Screening crystals of space group P2/m by maximum zone-centre phonon frequency without LO shift: a guide for beginners

The task is to pick out, from 9 crystals of space group P2/m, one that has a maximum zone-centre phonon frequency without LO shift of 142.31 cm⁻¹ within 7.00 cm⁻¹. We calculate the maximum zone-centre phonon frequency without LO shift for a single candidate at a time with PET-OMat-S, run in UPET 0.3.1.

For each candidate we also know the volume per atom from previous calculations. These values are collected in the following table.

| candidate | volume per atom (Å³) |
|---|---|
| AlCu2Ag | 14.1 |
| NiIrRu2Si8 | 14.9 |
| Fe2CoCu | 11.5 |
| FeCoNiPt | 12.5 |
| VMnB8 | 7.5 |
| AgAu3Sb | 21.4 |
| Fe3Co8Pd | 11.5 |
| CoCu | 11.3 |
| Fe3Ag4Pd3Pt2 | 15.5 |

Earlier results for crystals of space group P2/m show that those with a larger volume per atom mostly have a lower maximum zone-centre phonon frequency without LO shift, and we can use this to guide our choice. To get started, we calculate CoCu and obtain 265.75 cm⁻¹. To bring the value down toward the target, we pick a crystal with a larger volume per atom, namely AlCu2Ag with 14.1 Å³. It yields 288.57 cm⁻¹. The rule of thumb did not work for AlCu2Ag, whose result lies further from the target. The volume per atom is evidently not the whole story, and we keep searching. Since the result is too high, the next candidate should have a larger volume per atom. NiIrRu2Si8, at 14.9 Å³, gives 373.74 cm⁻¹. The result for NiIrRu2Si8 has moved away from the target, against our rule of thumb, which shows that the volume per atom is not all that matters. We continue the search from here. Since the result is too high, the next candidate should have a larger volume per atom. AgAu3Sb, at 21.4 Å³, gives 143.68 cm⁻¹. So this is the crystal we were looking for, with a result close enough to 142.31 cm⁻¹. The search took four runs.